At which isotropic strain does the shortest interatomic distance of Ag (fcc) reach 2.903 Å, within 0.004 Å? Calculations with r2SCAN in the unnamed plane-wave code answer this. The choice of setting is restricted to -2.5, -1.5, -0.5 and 0 %.

The search begins at -1.5 %, giving 2.859 Å.
The value so far is too low. Since stretching the lattice lengthens the bonds, the next setting is -0.5 %, which gives 2.888 Å.
The last two runs, joined by a straight line, reach the target at about +0.02 %. The run at 0 %, the nearest setting, yields 2.902 Å.
This meets the target within the tolerance, and no further runs are needed.